The question is at which share of O replaced by Se the maximum zone-centre vibration frequency of Na2O (antifluorite) reaches 256.2 cm⁻¹, within 6.0 cm⁻¹. It is answered by calculations with PBEsol in VASP 6.6.1. At settings other than 0, 25, 75 and 100 %, no runs could be done.

At 25 %, the first calculation yields 325.3 cm⁻¹.

This value is too high. Since a single run does not indicate in which direction to proceed, a second run is made at 100 %. It gives 224.6 cm⁻¹.

A straight line through the last two runs reaches the target at about 76 %. The nearest available setting is 75 %, which gives 256.0 cm⁻¹.

With this value the tolerance is met, and the search is complete.

All runs of this section are collected in the following table in chronological order.

| share replaced (%) | max. vibration at Γ (cm⁻¹) |
|---|---|
| 25 | 325.3 |
| 100 | 224.6 |
| 75 | 256.0 |